### Mean nearest-neighbour distance of GaInP2 (R3m) as a function of biaxial strain in the (0001) plane

For GaInP2 (R3m), the biaxial strain in the (0001) plane is sought at which the mean nearest-neighbour distance equals 2.406 Å, with a tolerance of 0.002 Å. The values are obtained from calculations with LDA in GPAW. The set of permitted settings comprises -1.5, 0, +1.5 and +3 % and nothing beyond these.

The search begins at +3 %, where the result is 2.419 Å. The result so far is too high. The relation that stretching a crystal usually moves its atoms apart determines the side on which the search continues, and the calculation at +1.5 % yields 2.406 Å. The result is therefore close enough to the target of 2.406 Å, and the search ends after two runs.